# Selecting from crystals of the WC type by minimum optical phonon frequency

Task: among 11 crystals of the WC type, find one whose minimum optical phonon frequency is 531.0 cm⁻¹, within 10.0 cm⁻¹. The minimum optical phonon frequency comes from optB88-vdW calculations in CP2K 2026.2, done one at a time.

For each candidate, the volume per atom is already known from previous calculations. The table lists these values.

| candidate | volume per atom (Å³) |
|---|---|
| NbN | 11.091 |
| AlCu | 13.977 |
| TiS | 15.054 |
| VN | 8.664 |
| NbP | 16.310 |
| ZrS | 18.130 |
| TaAs | 17.797 |
| NbAs | 18.077 |
| MoN | 10.323 |
| TaN | 10.852 |
| HfS | 17.275 |

Previous results for crystals of the WC type suggest a link: a larger volume per atom mostly comes with a lower minimum optical phonon frequency. The choice of candidates follows this. The search starts with HfS, which gives 297.1 cm⁻¹. The value lies below the target, so the next candidate needs a smaller volume per atom. TaN, with 10.852 Å³, gives 510.8 cm⁻¹. Joining the last two results by a straight line suggests a volume per atom of about 10.245 Å³. MoN, at 10.323 Å³, is the nearest remaining candidate and gives 465.5 cm⁻¹. For MoN the value went the wrong way, contrary to the rule of thumb. The volume per atom alone does not decide the outcome, and the search continues. Since the value is too low, VN is chosen next for its smaller volume per atom, 8.664 Å³. It gives 534.4 cm⁻¹. The result meets the target value 531.0 cm⁻¹. This crystal is the one sought, found after four runs.